Using GPAW with HSE06@PBE, we determine the biaxial strain in the (100) plane at which the band gap of MgZnO2 (Pmma) comes to 3.100 eV, allowing a tolerance of 0.020 eV. The crystal structures had been relaxed with PBE+D3(BJ) before these calculations. Runs are limited to -2, -1, 0, +1 and +2 %, and no intermediate settings are available.

At 0 %, the starting point, the result is 3.277 eV. The value exceeds the target. Since one run alone does not indicate the direction, we try -2 % next and obtain 3.492 eV. Drawing a straight line through the two most recent points gives about +1.6 % for the target. The closest setting we can use is +2 %, and it yields 3.103 eV. With this, the target of 3.100 eV is met within the tolerance, and the search stops here.